The question here is which of 14 crystals of space group F-43m has a mean nearest-neighbour distance of 1.51 Å, within 0.04 Å. We calculate the mean nearest-neighbour distance one candidate at a time with r2SCAN in VASP 6.6.1.

The mean atomic mass is known for each crystal on the list:

```
candidate   mean atomic mass (u)
Li2AlAg                       37
LaScAl4                       49
NaLaHfPbO6                    64
CsClO4                        39
AlCoAgRu                      74
SrCaHfSnO6                    52
LaTiAlPbO6                    52
SrTiGaIr                      99
ZnSO4                         27
MgSc4ZnO8                     28
InNiAgAu                     120
KBaZrNbO6                     46
Fe2PtSn                      106
Co4NiPdS8                     47
```

Among crystals of space group F-43m, earlier results show that a higher mean atomic mass mostly comes with a larger mean nearest-neighbour distance. This guides which candidate we try next.

We begin with Fe2PtSn. The calculation gives 2.69 Å.

Too high. ZnSO4, whose mean atomic mass is 27 u, is lower in mean atomic mass and gives 1.53 Å.

So this crystal is the one we wanted, and we are done.